Here we search among crystals. There are 15 crystals that contain silicon to choose from. We want a formation energy of −0.5809 eV/atom (within 0.0600 eV/atom). Each calculation uses CP2K with PBE and covers one candidate.

Earlier calculations give the volume per atom of each candidate. They are listed below.

| candidate | volume per atom (Å³) |
|---|---|
| Si2GeSnO8 (Pm) | 9.61 |
| Pd3PtSi4 (P4mm) | 14.65 |
| SiGe3 (R3m) | 23.00 |
| HfSi2N4 (I-42d) | 10.53 |
| Ti2Ni3PdSi2 (Pmm2) | 12.89 |
| Ti4Ni2WMoSi8 (Cm) | 14.35 |
| Si5Ge4Sn3 (P3m1) | 25.35 |
| Ti2TaVSi4Ge4 (C222) | 14.92 |
| Ta4Si3 (R3m) | 17.38 |
| SrZrPd4Si4 (P4mm) | 17.58 |
| PdIrSi2 (Pmn2_1) | 14.73 |
| Si7C (P-43m) | 17.47 |
| Hf2Si (I4/mcm) | 18.74 |
| Si6GeSn2PbC6 (Pm) | 16.15 |
| Li18Ga5Si3 (P3m1) | 15.87 |

Among crystals that contain silicon, a larger volume per atom mostly goes with a higher formation energy. This guides our choice.

The first candidate is Ta4Si3. Its formation energy comes out at 0.0621 eV/atom.

Since the value exceeds the target, the next candidate should have a smaller volume per atom. This is Ti2Ni3PdSi2, at 12.89 Å³, which yields −0.5870 eV/atom.

That is our crystal. In total we made two runs.